Target: a lattice parameter a of 5.00 Å, within 0.02 Å, among 9 crystals of space group Pc that contain nitrogen. Calculations are PET-OMAD-S in UPET, one candidate per run. I list the known mean atomic mass of every candidate here:

| candidate | mean atomic mass (u) |
|---|---|
| Os2P2NCl | 82.0 |
| Mg2GeSnN4 | 37.0 |
| Zn2SiSnN4 | 41.7 |
| TaNbN2 | 75.5 |
| Ta2PN2Cl | 76.1 |
| Mg2SiGeN4 | 25.7 |
| Zn2SiGeN4 | 35.9 |
| MgZnSi2N4 | 25.2 |
| Mg2SiSnN4 | 31.4 |

Previous results for crystals of space group Pc that contain nitrogen link a higher mean atomic mass with a larger lattice parameter a in most cases, and I choose the next candidate with that in mind.

First run: Zn2SiGeN4, with a lattice parameter a of 5.11 Å. To bring the value down I chose Mg2SiSnN4, whose mean atomic mass of 31.4 u is lower. Its result is 5.25 Å. With Mg2SiSnN4 the result got further from the target, so the mean atomic mass alone does not decide it. To bring the value down I chose MgZnSi2N4, whose mean atomic mass of 25.2 u is lower. Its result is 5.01 Å. This is within tolerance, so the search ends here after three runs.